For SnPbTeSe (P4/mmm), we are looking for the strain along [100] under uniaxial stress that gives a volume per atom of 31.87 Å³ within 0.04 Å³. Each run is a PBE calculation in VASP. Only -1.5, 0, +1.5 and +3 % are open to us as settings for the runs.

Starting from 0 %, we get 31.77 Å³. So far the result is too low. Since stretching a crystal usually gives it more volume, we moved to +1.5 % next, and that gave 31.95 Å³. No setting meets the tolerance. The neighbours 0 % and +1.5 % bracket the target of 31.87 Å³, with +1.5 % nearer at 31.95 Å³. Drawing a straight line between their results, we would expect 31.87 Å³ at about +0.8 %.